At what strain along [001] under uniaxial stress does the uniaxial stress of LaTaO4 (P2/c) reach 1.0 GPa, to within 0.2 GPa? We answer this with calculations using PBEsol in the unnamed plane-wave code. In this exercise the calculations can be carried out only at the settings -1, -0.5, +0.5 and +1 %, so the answer must be chosen from among these values.

A first calculation at -1 % yields -1.8 GPa. So far the value is too low. Since more stretching needs more tensile stress, the next setting should lie on the side that corrects this, and we therefore try -0.5 %, which gives -0.9 GPa.

A linear estimate from the last two points puts the target at roughly +0.56 %, so the next run is at +0.5 %, the nearest setting we can use. It yields 0.9 GPa. The result lies within the tolerance, and the search for 1.0 GPa is complete after three runs.

The table below lists all the runs described above, in the order in which they were made.

| strain (%) | uniaxial stress (GPa) |
|---|---|
| -1 | -1.8 |
| -0.5 | -0.9 |
| 0.5 | 0.9 |